Calculations with MACE-MPA-0 in MACE are carried out at several settings of biaxial strain in the (010) plane in order to determine where the mean nearest-neighbour distance of SrGa2Se4 (Cccm) reaches 2.553 Å, within 0.002 Å. Calculations are available only at the following settings: -1.2, 0, +1.2 and +2.4 %.

At 0 %, the starting point, the calculation returns 2.562 Å.

With the value too high, the relation that stretching a crystal usually moves its atoms apart determines the side on which to continue. The run at −1.2 % returns 2.552 Å.

This value agrees with the target of 2.553 Å within the tolerance, so no further run is required.

By interpolation between the runs, exactly 2.553 Å corresponds to a setting of approximately −1.08 %.